# Computational search for a given work function in films that contain nitrogen

Among 14 films that contain nitrogen, one with a work function of 3.6 eV, within 0.1 eV, is sought. The work function is calculated for one candidate at a time at the LDA level with CP2K.

The following table lists the candidates together with their mean nearest-neighbour distance, taken from earlier calculations.

```
candidate      crystal structure                    film  mean nearest-neighbour distance (Å)
Ca2ZnN2(100)              I4/mmm                   5.3 Å                                 1.99
TiN(001)               rock salt                   6.4 Å                                 2.03
VN(11-20)                WC type                   6.8 Å                                 1.95
Al3B2N5(001)                   –  10 Å, B at the surface                                 1.76
Y2Sc3N5(001)                   –  11 Å, Y at the surface                                 2.20
ZrAlMoN3(110)               I4mm                   6.5 Å                                 2.01
Ti4CN(100)                 I-4m2                   6.2 Å                                 2.02
ScTiN2(010)                 Pmmn                   8.8 Å                                 2.07
ZrTiN(100)                Pmn2_1                   6.4 Å                                 2.01
Ti4CN3(010)                 C2/m                   4.5 Å                                 2.04
Ti5VN6(100)                 C2/m                  18.8 Å                                 2.03
CdCN2(10-10)                R-3m                   4.1 Å                                 1.47
In5As3N2(001)                  –  14 Å, N at the surface                                 2.48
VMoN2(10-10)               P-3m1                   9.6 Å                                 2.01
```

The choice of candidates is guided by earlier results for films that contain nitrogen, in which those with a larger mean nearest-neighbour distance mostly show a smaller work function.

A value of 4.5 eV is obtained for VN(11-20), the first candidate. The result lies above the target, and the next candidate is therefore ScTiN2(010), whose mean nearest-neighbour distance is larger at 2.07 Å. A value of 3.0 eV is obtained. Linear estimation based on the last two results indicates a mean nearest-neighbour distance of roughly 2.02 Å. The candidate nearest to this, Ti4CN(100) at 2.02 Å, results in 3.6 eV. With this value, the target of 3.6 eV is reached, and this crystal was taken as the answer after three runs.